Here we search among 13 crystals of space group I-4m2 for a minimum direct gap of 2.980 eV. A result within 0.200 eV counts as a match. We calculate the candidates one after another with GLLB-SC in GPAW. These calculations did not relax the structures themselves. The structures had already been relaxed with PBE. Before we start, it helps to look at the known mean atomic mass of each candidate, listed below.

```json
[
  {"candidate": "AlGa2P3", "mean atomic mass (u)": 43},
  {"candidate": "AlIn2P3", "mean atomic mass (u)": 58},
  {"candidate": "AlGa2SbAs2", "mean atomic mass (u)": 73},
  {"candidate": "Li2TiPbO4", "mean atomic mass (u)": 42},
  {"candidate": "AlIn2As3", "mean atomic mass (u)": 80},
  {"candidate": "SiGe5", "mean atomic mass (u)": 65},
  {"candidate": "ZrTiO4", "mean atomic mass (u)": 34},
  {"candidate": "ScSnSe2I", "mean atomic mass (u)": 90},
  {"candidate": "HfGeO4", "mean atomic mass (u)": 53},
  {"candidate": "MgZn2SeS2", "mean atomic mass (u)": 50},
  {"candidate": "Zn2CdS3", "mean atomic mass (u)": 57},
  {"candidate": "Si2Ge", "mean atomic mass (u)": 43},
  {"candidate": "Si2Ge3Sn", "mean atomic mass (u)": 65}
]
```

Among crystals of space group I-4m2, a higher mean atomic mass mostly goes together with a smaller minimum direct gap, as earlier results show. This gives us a useful hint for choosing the next candidate.

Our first choice is HfGeO4, and the calculation gives 5.311 eV.

The result is above the target. Moving to a higher mean atomic mass leads to AlIn2As3, whose mean atomic mass is 80 u. The calculation gives 0.655 eV.

Since the value is too low, a crystal with a lower mean atomic mass is chosen next. This is Zn2CdS3, with 57 u, and it gives 2.863 eV.

This falls within the tolerance, so the search is complete after three runs, and this crystal is our answer.